Using PBE in VASP 6.6.1, we look for the biaxial strain in the (001) plane at which the in-plane stress of MgO (rock salt) equals 4.233 GPa to within 0.500 GPa. We can run the calculation at -1.6, -0.8, +0.8 and +1.6 %, and at no other setting.

The first run, at +0.8 %, gives 2.320 GPa. The result so far is too low, and more stretching needs more tensile stress. On that basis the search continues with +1.6 %, which returns 4.411 GPa. This is within the tolerance, so the search ends here.